Goal: a work function of 3.642 eV ± 0.050 eV among 11 films with (100) faces. Candidates are calculated one by one (PBEsol, VASP).

The table lists the mean nearest-neighbour distance of every candidate, as known from earlier calculations.

| candidate | crystal structure | film | mean nearest-neighbour distance (Å) |
|---|---|---|---|
| W2MoSi6(100) | C2/m | 15.6 Å | 2.56 |
| TiSi(100) | Cmmm | 16.3 Å | 2.61 |
| La2CdRh2(100) | P4/mbm | 11.4 Å | 2.74 |
| W2Mo3(100) | C2/m | 19.2 Å | 2.65 |
| LaCu2Si2(100) | I4/mmm | 4.1 Å | 2.47 |
| PrMnCoSi2(100) | I-4m2 | 4.0 Å | 2.36 |
| MgSc2Ga2(100) | P4/mbm | 14.5 Å | 2.71 |
| FeNi4(100) | C2/m | 10.7 Å | 2.41 |
| LaCu2Ge2(100) | I4/mmm | 8.4 Å | 2.55 |
| ZnCu2(100) | I4/mmm | 6.6 Å | 2.46 |
| CaMnZn2(100) | P4/nmm | 6.1 Å | 2.61 |

The choice is guided by earlier results for films with (100) faces: a larger mean nearest-neighbour distance mostly means a smaller work function.

FeNi4(100) comes first and yields 4.948 eV.

To come down, the search turns to a larger mean nearest-neighbour distance: W2Mo3(100) (mean nearest-neighbour distance 2.65 Å) yields 4.171 eV.

Too high. Next is La2CdRh2(100), whose mean nearest-neighbour distance is larger (2.74 Å). Result: 2.656 eV.

By a straight line through the last two results, the target lies at a mean nearest-neighbour distance of about 2.68 Å, so MgSc2Ga2(100) (2.71 Å) is next: 3.610 eV.

The result meets 3.642 eV within the tolerance, and this crystal is the one looked for.